For NaZnF3 (Pnma), we vary the biaxial strain in the (001) plane until the band gap matches 6.34 eV within 0.01 eV. All runs use HSE06@PBE in GPAW 26.7.0. A preceding relaxation with r2SCAN provides the crystal structures used here. The available settings are limited to -3, -1.5, 0, +1.5 and +3 %.

A first run at 0 % gives a value of 6.38 eV. The value exceeds the target. To find the direction, we run a second calculation at +3 %, which gives 6.25 eV. From a straight line through the two most recent runs, the target lies at roughly +0.9 %. At +1.5 %, the closest available setting, we find 6.32 eV. The search ends without a match. The neighbouring settings 0 % and +1.5 % bracket the target of 6.34 eV, yet both results lie outside the tolerance. +1.5 % comes closest, at 6.32 eV, and a straight line between the two results crosses the target near +1.0 %.